This example searches among 15 crystals with the rock-salt structure. The goal is a Young's modulus of 121.23 GPa, within 9.00 GPa. Each run calculates one candidate with CHGNet 0.3.0 in the chgnet package.

Earlier calculations give the volume per atom of each candidate. They are listed below.

| candidate | volume per atom (Å³) |
|---|---|
| CrN | 9.0 |
| ThN | 17.3 |
| NaH | 14.0 |
| PbSe | 30.0 |
| GeSe | 22.7 |
| LaN | 18.6 |
| GeTe | 27.2 |
| SnSe | 27.8 |
| PbTe | 35.5 |
| LaP | 27.1 |
| ScN | 11.6 |
| TaC | 11.3 |
| AlN | 8.4 |
| HfC | 12.6 |
| YSb | 30.0 |

What do earlier results tell us? For crystals with the rock-salt structure, the Young's modulus is mostly lower when the volume per atom is larger. We pick candidates with this in mind.

The first candidate is NaH. Its Young's modulus comes out as 30.68 GPa.

The value is below the target. The next candidate should have a smaller volume per atom. We take CrN, whose volume per atom is 9.0 Å³. The result is 122.94 GPa.

This crystal is the one we were looking for.